To find which of 9 crystals that contain iridium has a maximum zone-centre phonon frequency without LO shift of 397 cm⁻¹ within 7 cm⁻¹, candidates are calculated singly with PET-OMat-S in UPET. Known values of the mean atomic mass for all candidates are given below.

```
candidate   structure  mean atomic mass (u)
IrWO5            I4mm                  65.2
Co2NiIr        P2_1/m                  92.2
Co3IrRu3         P3m1                  96.0
Mn2Ir7          P-31m                 161.7
Ag2Ir3Ru5        Cmmm                 129.8
NiIrGe       P6_3/mmc                 107.8
Co3IrSi3Ge         R3                  65.7
PtIrSi2            Pm                 110.9
Al4GaIr5       P4/mmm                 113.9
```

Earlier data on crystals that contain iridium show that the maximum zone-centre phonon frequency without LO shift is mostly lower where the mean atomic mass is higher. This holds for crystals that contain iridium and directs the search.

Co3IrRu3 comes first and gives a maximum zone-centre phonon frequency without LO shift of 278 cm⁻¹. With the value too low, the next candidate is Co2NiIr, with a lower mean atomic mass (92.2 u). It yields 262 cm⁻¹. Contrary to the rule, Co2NiIr leads away from the target. The mean atomic mass alone does not decide the outcome, and the search continues. Since the value is below the target, Co3IrSi3Ge is chosen for its lower mean atomic mass of 65.7 u. Its result is 393 cm⁻¹. The target is met by Co3IrSi3Ge, at 393 cm⁻¹, after three runs.